**GaAlSb2 (I-42d): the thickness of a film with (110) faces that gives the wanted ionisation energy**

For GaAlSb2 (I-42d), the thickness of a film with (110) faces giving an ionisation energy of 5.391 eV (within 0.020 eV) is determined by a series of HSE06 runs in the unnamed code. Calculations are available for 4.3, 8.7, 13 and 17.4 Å only.

A first run at 17.4 Å gives 5.032 eV.

Since the value at the extreme setting was already too low, the search is limited to the settings on one side. 8.7 Å is tried next and gives 5.095 eV.

The last step went the right way but not far enough, so 4.3 Å, further on, is tried next. It gives 5.382 eV.

This is within the tolerance, and the search is ended.